## Determination of the strain along [1-100] under uniaxial stress at which WMo2C3 (P-6m2) reaches a specified transverse strain

This entry records the search for the strain along [1-100] under uniaxial stress at which the transverse strain of WMo2C3 (P-6m2) reaches -0.18 %, within 0.04 %. Each run is a PBEsol calculation performed in GPAW 26.7.0. Calculations are available only at the following settings: -2, -1, +1 and +2 %.

Starting at -1 %, the value obtained is 0.22 %. So far the result is too high. It is known that a crystal that is stretched in one direction usually shrinks across it. The search therefore moves to +2 %, which yields -0.41 %. Linear estimation from the two latest results suggests a setting of about +0.9 %. The nearest one available, +1 %, returns -0.20 %. This lies within the tolerance around the target of -0.18 %, and the search ends after three runs.